Which of 12 crystals of space group C2/m has a density of 6.3 g/cm³, within 0.1 g/cm³? To find out, we calculate the density with r2SCAN+rVV10 in the unnamed plane-wave code, one candidate at a time.

Here is the known mean atomic mass for each candidate:

```
candidate   mean atomic mass (u)
NiH2O2                        19
AlBr3                         67
SnPb3Se4                     132
TiMoS4                        45
HfSn3O8                       55
Zr8C3N5                       52
Na2Nb4O11                     35
SnBiSbTe4                    137
V2Mn2O7                       29
Sr2Sb2S3O2                    61
SiGePb                       103
LuNbO4                        55
```

Among crystals of space group C2/m, a higher mean atomic mass has mostly gone together with a higher density in earlier results. That helps decide which candidate to try.

The first candidate is SnBiSbTe4, with a density of 6.8 g/cm³. The result is above the target, so we turn to a crystal with a lower mean atomic mass, namely SnPb3Se4 (132 u), which gives 7.1 g/cm³. SnPb3Se4 breaks the rule of thumb. Its result lies further from the target, which shows that the mean atomic mass alone does not decide the outcome. Since the value is too high, we pick SiGePb, whose mean atomic mass is lower at 103 u. The result is 6.4 g/cm³. This crystal fits the target of 6.3 g/cm³, and the search ends here.